Searching crystals of space group R-3m for a target density

This search targets a density of 3.6 g/cm³ (within 0.3 g/cm³) among 13 crystals of space group R-3m. I calculate candidates one by one with r2SCAN in VASP. The mean atomic mass is already known for every candidate and is listed below.

\begin{tabular}{lr}
\hline
candidate & mean atomic mass (u) \\
\hline
LaCuTe2 & 114.4 \\
NaLaTe2 & 104.3 \\
Sr2IN & 79.0 \\
Hf2Ti2CN3 & 63.3 \\
Hf3Sb2 & 155.8 \\
Li4Mg2SnPb & 50.3 \\
GaSbN2 & 54.9 \\
CdPb3Te2Se2 & 143.4 \\
ZnCdO2 & 52.4 \\
In6O & 100.7 \\
B6O & 11.6 \\
CrAl2FeCo4 & 49.7 \\
GaIn3H12 & 26.6 \\
\hline
\end{tabular}

For crystals of space group R-3m, earlier results indicate that the density is mostly higher where the mean atomic mass is higher. This guides my choice. A first calculation for B6O yields 2.6 g/cm³. The value lies below the target, so I select CrAl2FeCo4, with a higher mean atomic mass of 49.7 u. I find 7.3 g/cm³. Following a straight line through the last two results, the target should lie near a mean atomic mass of 19.7 u. The closest remaining candidate, GaIn3H12 at 26.6 u, gives 2.8 g/cm³. I conclude the search after three runs without finding the wanted crystal. The search rule, together with the computed values, places the required mean atomic mass between 26.6 u and 49.7 u, and none of the candidates not yet tried lies there. Of all results, the value for GaIn3H12, 2.8 g/cm³, came closest.